### Which share of Sn replaced by Hf brings Sn2SeS3 (P-3m1) to the wanted volume per atom

The question was at which share of Sn replaced by Hf the volume per atom of Sn2SeS3 (P-3m1) reaches 23.769 Å³, within 0.020 Å³. I answered it with r2SCAN+D3(BJ) calculations in the unnamed plane-wave code. For the setting itself, the options are limited to 0, 25, 50, 75 and 100 %.

First I tried 25 % and got 23.814 Å³. The value was above the target, so I added a run at 50 % to see the direction. That gave 23.757 Å³. Since that falls inside the tolerance, no further runs were needed. In total it took two runs.